Cs2O (R-3m): adjusting the thickness of a film with (11-20) faces to set the minimum direct gap

The task is to find the thickness of a film with (11-20) faces that gives Cs2O (R-3m) a minimum direct gap of 1.107 eV within 0.002 eV. Each run is an r2SCAN calculation in VASP. We can run the calculations at 4.1, 6.2, 8.2 and 10.3 Å and at no other setting.

I started at 6.2 Å, which gives 1.103 eV. Too low, and one result says nothing about the direction. The next run, at 8.2 Å, gives 1.108 eV. The value is acceptably close to 1.107 eV, so no further runs are needed.